**Screening crystals that contain antimony by density**

Which of 11 crystals that contain antimony has a density of 10.037 g/cm³, within 0.300 g/cm³? The density is calculated for one candidate at a time with PET-MAD-S 1.6 in UPET.

The mean atomic mass of each candidate is already known:

| candidate | structure | mean atomic mass (u) |
|---|---|---|
| AlGaSbAs | R3m | 73.35 |
| GaIn5SbP5 | Pmm2 | 76.70 |
| AlIn5SbAs3N2 | P1 | 81.30 |
| Sc2TaSbN4 | P-6m2 | 56.08 |
| Al2GaSb2P | Cm | 66.36 |
| CuAuSb2 | P-3m1 | 126.01 |
| CuPdSnSb | P3m1 | 102.61 |
| AlGaSbAs | Pm | 73.35 |
| Na2Mg2SbP | P4mm | 41.22 |
| AuHgPbSb2 | Cm | 169.66 |
| K8SbP5 | Amm2 | 42.10 |

For crystals that contain antimony, earlier results link mean atomic mass and density. A higher mean atomic mass usually comes with a higher density. The next candidate is chosen on this basis.

The first candidate is AlGaSbAs (R3m). Its density comes out at 4.713 g/cm³. The result lies below the target. Next is AuHgPbSb2, with a higher mean atomic mass of 169.66 u. It gives 10.068 g/cm³. This crystal matches the target. The search ends after two runs.